We want to find the pressure at which the minimum direct gap of ScGaN2 (P3m1) reaches 4.054 eV, within 0.010 eV. We answer this with calculations using GLLB-SC in GPAW. The structures used here come from an earlier relaxation with PBEsol. Only the following settings are possible for the runs: 0, 1.5, 3 and 6 GPa.

We start at 6 GPa. The result is 4.087 eV. The search started at one end of the range, and the result was too high. That leaves only the settings on one side. I chose 3 GPa for the next run. The result was 4.014 eV. 3 GPa and 6 GPa are neighbouring settings. Their results enclose the target of 4.054 eV. Still, both miss the tolerance. The nearer result is for 6 GPa, at 4.087 eV. A straight line between them meets the target at about 4.6 GPa.